Finding the pressure that gives CsLuTi2O6 (Amm2) a target band gap

Target: a band gap of 2.670 eV ± 0.010 eV for CsLuTi2O6 (Amm2). The setting varied is pressure, and each run is an r2SCAN calculation in VASP 6.6.1. The available settings are limited to 0, 1.5, 3, 4.5 and 6 GPa.

The first run, at 0 GPa, gives 2.845 eV. The first run used a setting at one end of the available range, and its value was too high. Only settings on one side therefore remain, and the next is 3 GPa, which gives 2.713 eV. Drawing a straight line through the last two results puts the target near 4.0 GPa. At 4.5 GPa, the nearest setting available, the value is 2.667 eV. The value is accepted, being within the tolerance, and the search ends.